# Finding the biaxial strain in the (11-20) plane at which TiCrC2 (R-3m) reaches a wanted density

At which biaxial strain in the (11-20) plane does the density of TiCrC2 (R-3m) reach 5.63 g/cm³, within 0.01 g/cm³? We answer this with PBEsol calculations in VASP 6.6.1. Runs can be performed at -1.5, -0.75, 0, +0.75 and +1.5 %, but not at any intermediate setting.

A first run at -0.75 % gives 5.81 g/cm³.

Because stretching a crystal usually lowers its density, a value that is too high points toward 0 %. That run gives 5.75 g/cm³.

By a linear estimate the target lies near +1.50 %. The nearest setting we can use is +1.5 %, which gives 5.63 g/cm³.

That result meets the target of 5.63 g/cm³ within the tolerance, and we stop after three runs.

Below is a summary of every run so far, listed in the order they were done.

| strain (%) | density (g/cm³) |
|---|---|
| -0.75 | 5.81 |
| 0 | 5.75 |
| 1.5 | 5.63 |